From a set of 13 crystals of space group R3m, a crystal with a density of states near the Fermi level of 0.8 states/eV per atom, allowing a deviation of 0.1 states/eV per atom, is to be found. Each candidate is calculated individually in Quantum ESPRESSO 7.5 at the PBEsol level. The crystal structures used here had been relaxed beforehand with LDA.

The following table gives the known mean atomic mass of every candidate.

| candidate | mean atomic mass (u) |
|---|---|
| GaInSbAs | 95.31 |
| Al2In2Sb3P | 84.98 |
| TaCuIr3W | 167.50 |
| Hf2Mo2C3N | 74.87 |
| TaCuWMo3 | 119.36 |
| Al2In2Sb3As | 90.48 |
| Li4HgRh2Si | 57.78 |
| Na4HgRh2Si | 65.81 |
| ZrTa3AlC5 | 72.11 |
| Ag4HgRh2Si | 108.25 |
| SiGe2Sn | 73.01 |
| TaCuRh3W | 122.84 |
| Cd4HgRh2Si | 110.52 |

Candidates are selected using a trend found in earlier results for crystals of space group R3m: those with a higher mean atomic mass mostly have a higher density of states near the Fermi level.

A first calculation is made for Li4HgRh2Si, yielding 0.4 states/eV per atom. This result is below the target, so a crystal with a higher mean atomic mass is taken next: GaInSbAs, whose mean atomic mass is 95.31 u. It gives 0.1 states/eV per atom. The result for GaInSbAs moved away from the target, contrary to the rule of thumb, which shows that the mean atomic mass is not the only factor. The search is continued. A higher mean atomic mass is sought in the next candidate because the last result lies below the target. This leads to TaCuRh3W, with 122.84 u, which gives 1.0 states/eV per atom. A linear estimate from the last two results places the target near a mean atomic mass of 116.72 u. The closest remaining candidate is TaCuWMo3, at 119.36 u, which yields 0.7 states/eV per atom. The target is thereby met within the tolerance, and this crystal is taken as the one looked for.